Search of point defects in crystals that contain beryllium for a set value of maximum gap near the Fermi level

Among 12 point defects in crystals that contain beryllium, one with a maximum gap near the Fermi level of 6.132 eV is wanted, to within 0.200 eV. The maximum gap near the Fermi level is obtained for each candidate in turn with PBEsol, using VASP 6.6.1. Values of the distance to the site's neighbours for all candidates, obtained in earlier calculations, are collected in the table below.

```
candidate    crystal structure                      defect  mean distance to neighbours (Å)
BeF2                    P3_121                     16.7% O                            1.601
ZnBeSi2As4                 I-4  Hg-doped, cell of 32 atoms                            2.555
MgZn4BeSe6                P3m1  Ag-doped, cell of 36 atoms                            2.546
BeCd3SeS3                  R3m  Cl-doped, cell of 32 atoms                            2.196
BeTe               zinc blende  Si-doped, cell of 54 atoms                            2.716
Zn3BeS4                   P3m1   P-doped, cell of 32 atoms                            2.227
KBe2BO3F2                  R32  Zn-doped, cell of 36 atoms                            1.830
La3BePS4                 P-43m  Ag-doped, cell of 36 atoms                            2.393
Be3CdSeS3                 P3m1  Sb-doped, cell of 32 atoms                            2.358
Zn4Be2Se3S3                 Cm  Cl-doped, cell of 36 atoms                            2.456
Be2SiGeP4                  I-4   S-doped, cell of 32 atoms                            2.265
BeCd2Te3                  P3m1  Bi-doped, cell of 24 atoms                            2.658
```

Previous work on point defects in crystals that contain beryllium shows that a larger distance to the site's neighbours usually goes with a smaller maximum gap near the Fermi level. Within point defects in crystals that contain beryllium, this serves as a guide when choosing which candidate to calculate.

Beginning with Zn-doped KBe2BO3F2, the result is 5.174 eV. Since the result falls short of the target, BeF2 with 16.7% O is chosen next for its smaller distance to the site's neighbours of 1.601 Å. Its value is 6.036 eV. The search therefore ends here, after two runs, with this crystal as the answer.